Which pressure gives AlGaIn2O6 (R3) the wanted lattice parameter a

The question for AlGaIn2O6 (R3) is which pressure gives a lattice parameter a of 5.1348 Å within 0.0030 Å. Runs with r2SCAN in the unnamed plane-wave code settle it. Only the settings 0, 2.5, 5, 7.5 and 10 GPa can be computed, and the search is restricted to them.

At 0 GPa, the first result is 5.1975 Å. The current result is too high, and pressure usually shortens the lattice parameters. The search accordingly continues with 2.5 GPa and obtains 5.1808 Å. The straight line through the last two results meets the target at roughly 9.4 GPa. Running at the nearest setting, 10 GPa, gives 5.1369 Å. That meets the target of 5.1348 Å within the tolerance. The search ends after three runs.